# The effective electron mass of crystals that contain oxygen and a search for a target value

Which of 12 crystals that contain oxygen has an effective electron mass of 0.67 mₑ, within 0.06 mₑ? We calculate the effective electron mass with SCAN in VASP, one candidate at a time. The structures used here come from an earlier relaxation with r2SCAN.

The table below lists the band gap for every candidate, taken from earlier calculations.

| candidate | structure | band gap (eV) |
|---|---|---|
| LaTiAlPbO6 | P4/nmm | 2.00 |
| LuHf2TaO8 | I-4 | 4.23 |
| ScHf2TaO8 | I-4 | 4.16 |
| Sr2SiGeO6 | P4/mmm | 1.76 |
| Ca2PbO4 | Pbam | 1.82 |
| KBe2BCl2O3 | R32 | 6.29 |
| HgGeH2O4 | Pmc2_1 | 0.72 |
| Mg2SiH2O5 | Imm2 | 4.96 |
| ZrO2 | C2/m | 4.91 |
| HfSi2GeO8 | P3m1 | 4.73 |
| HfSn3O8 | Cmmm | 1.49 |
| Ba3HfTi2O9 | Pmm2 | 2.54 |

To choose, we use what earlier results show for crystals that contain oxygen. Those with a larger band gap mostly have a larger effective electron mass as well.

We start with Ca2PbO4. The result is 0.39 mₑ. Too low. The next candidate should have a larger band gap. We choose Ba3HfTi2O9, whose band gap is 2.54 eV, and get 0.86 mₑ. Draw a straight line through the last two results. It reaches the target near a band gap of 2.25 eV. The closest remaining candidate is LaTiAlPbO6 (2.00 eV), and it gives 0.65 mₑ. That is close enough to 0.67 mₑ. This crystal is the one we wanted.